### Dependence of the volume per atom of Co3RuSi2Ge2 (Cm) on biaxial strain in the (001) plane

Calculations with PBEsol, carried out in Quantum ESPRESSO, are used to find the biaxial strain in the (001) plane that brings the volume per atom of Co3RuSi2Ge2 (Cm) to 12.713 Å³, within 0.030 Å³. Calculations are available only at the following settings: -3, -2, -1 and 0 %.

The search begins at 0 %, with a result of 12.770 Å³.

At this point the value is too high. From physics, stretching a crystal usually gives it more volume, so -2 % comes next, with a result of 12.473 Å³.

Between -2 % and 0 % the target must be crossed. At -1 %, in that interval, the result is 12.611 Å³.

The search ends without a match. The target of 12.713 Å³ falls between the results for -1 % and 0 %, two neighbouring settings, and neither is within the tolerance. 0 % is closer, with 12.770 Å³, and a straight line between the results meets the target at about -0.4 %.